Using PET-OMat-S in UPET, the share of Ta replaced by V was adjusted from run to run to bring the density of Ta3NbO10 (Amm2) to 3.44 g/cm³, within 0.20 g/cm³. The available settings are limited to 0, 33.3, 66.7 and 100 %.

The search begins at 100 %, which yields 3.11 g/cm³. An undershoot at the very first run, which used the outermost setting, leaves a single direction open. Moving one step in that direction, to 33.3 %, gives 4.66 g/cm³. With 33.3 % and 100 % on either side of the target, 66.7 % is chosen in between, yielding 3.93 g/cm³. The settings 66.7 % and 100 % are adjacent, and their results bracket 3.44 g/cm³. Neither is close enough, so no setting is accepted. The nearest result is 3.11 g/cm³, from 100 %, and a straight line between the two points crosses the target at about 87 %.